Search among crystals of space group I-4 for a specified volume per atom

The aim was to find which of 9 crystals of space group I-4 has a volume per atom of 21.64 Å³ to within 0.60 Å³. Candidates were calculated one after another with MACE at the MACE-MPA-0 level.

The candidates are listed below together with their known mean atomic mass.

| candidate | mean atomic mass (u) |
|---|---|
| Al2CdS4 | 42.1 |
| ZrSi4GeN8 | 27.7 |
| K2GaInS4 | 48.9 |
| CaHfTiPbO6 | 57.0 |
| AlGaAu2S4 | 77.4 |
| Al2AsPO8 | 24.0 |
| MgZnCd2Se4 | 78.8 |
| BeSO4 | 17.5 |
| InAgMo2O8 | 45.2 |

The choice of the next candidate was based on earlier results for crystals of space group I-4, according to which a higher mean atomic mass is mostly accompanied by a larger volume per atom.

Initially, ZrSi4GeN8 was calculated, and its volume per atom was found to be 11.07 Å³. This result is too low, so a crystal with a higher mean atomic mass was chosen next: CaHfTiPbO6, whose mean atomic mass is 57.0 u. It gave 12.85 Å³. As the value was too low, MgZnCd2Se4 was taken next because of its higher mean atomic mass of 78.8 u. A value of 27.67 Å³ was obtained. Since the value exceeded the target, AlGaAu2S4, with a lower mean atomic mass of 77.4 u, was calculated next, yielding 21.51 Å³. Since this result lies within the tolerance, the search was concluded with this crystal.